Search over pressure for a target lattice parameter b in W4Te3S5 (Pm)

We search for the pressure at which the lattice parameter b of W4Te3S5 (Pm) reaches 3.259 Å within 0.002 Å, computing each run with PBE+D3(BJ) in GPAW. We restrict the calculations to the settings 0, 1, 2, 3 and 4 GPa, since the setup admits no others.

We start at 0 GPa and obtain 3.270 Å. The current value is too high. Since pressure usually shortens the lattice parameters, the search moves to 1 GPa, which gives 3.259 Å. That meets the tolerance, so no further run is needed.